**Matching a target maximum zone-centre phonon frequency without LO shift within a set of crystals that contain thorium**

The 9 candidates are crystals that contain thorium, and the aim is a maximum zone-centre phonon frequency without LO shift of 163.26 cm⁻¹ within 10.00 cm⁻¹. Calculations use r2SCAN in VASP, one candidate per run.

The candidates and their volume per atom, taken from earlier calculations:

```
candidate,volume per atom (Å³)
ThAl2 (P6/mmm),23.418
Th3Al2 (P4/mbm),27.564
ThNi2Ge2 (I4/mmm),16.745
ThAu2 (P6/mmm),22.739
Th2In (I4/mcm),30.847
ThAl (Cmcm),26.858
ThLa (CsCl type),34.291
Th2Pd (I4/mcm),26.676
ThO2 (fluorite),14.654
```

The choice was guided by earlier results for crystals that contain thorium: where the volume per atom is larger, the maximum zone-centre phonon frequency without LO shift is mostly lower.

The first candidate is ThAl2, with a maximum zone-centre phonon frequency without LO shift of 399.51 cm⁻¹. To bring the result down, ThLa is calculated next, with a larger volume per atom of 34.291 Å³. It gives 78.50 cm⁻¹. A straight line through the last two results puts the target at a volume per atom of about 31.420 Å³. Of those left, Th2In comes nearest (30.847 Å³) and gives 158.76 cm⁻¹. This crystal is the one sought, and the search ends.